## Search over strain along [100] under uniaxial stress for a target volume per atom in TiTaC2 (P4/mmm)

Sought here is the strain along [100] under uniaxial stress that gives TiTaC2 (P4/mmm) a volume per atom of 10.79 Å³ within 0.01 Å³. The values come from PET-OMat-S in UPET 0.3.1. Runs are possible only at 0, +0.8, +1.6 and +2.4 %.

At +1.6 %, the first run gives 10.84 Å³. The value so far is too high. Since stretching a crystal usually gives it more volume, the next run moves to 0 %, which gives 10.75 Å³.

By a linear estimate, the target lies at about +0.71 %. Running at the nearest setting, +0.8 %, yields 10.79 Å³. The target of 10.79 Å³ is met within the tolerance, and the search is complete after three runs.